The aim is to find which of 10 crystals of four elements has a formation energy of -0.5606 eV/atom within 0.1000 eV/atom. Calculations with WC in SIESTA 5.4.2 treat the candidates one after the other.

For each candidate, the volume per atom is known from earlier calculations, as the following table shows.

| candidate | structure | volume per atom (Å³) |
|---|---|---|
| GaIn4AsP4 | R3m | 25.4 |
| SrZr2SnO6 | Cmmm | 13.7 |
| LaNbPb2O6 | P4/mmm | 16.0 |
| LiCu2AgTe2 | P-3m1 | 19.0 |
| Zn4CdCoO6 | R3 | 12.3 |
| LaYBe3As4 | P-6m2 | 22.3 |
| KMg4AsO3 | P-6m2 | 17.9 |
| ZrNbPd2Si4 | Pm | 15.7 |
| ZrHf2TiO8 | I-42m | 10.8 |
| ZrHfCN | C2/m | 12.2 |

Among crystals of four elements, earlier results indicate that the volume per atom and the formation energy mostly rise together, with a larger volume per atom pointing to a higher formation energy. This guides the search.

For GaIn4AsP4, the first candidate, the calculation gives -0.2119 eV/atom. This is too high, so we turn to a crystal with a smaller volume per atom: LaYBe3As4, with a volume per atom of 22.3 Å³, gives -0.4808 eV/atom. The crystal thus meets the target of -0.5606 eV/atom, and no further candidate is needed.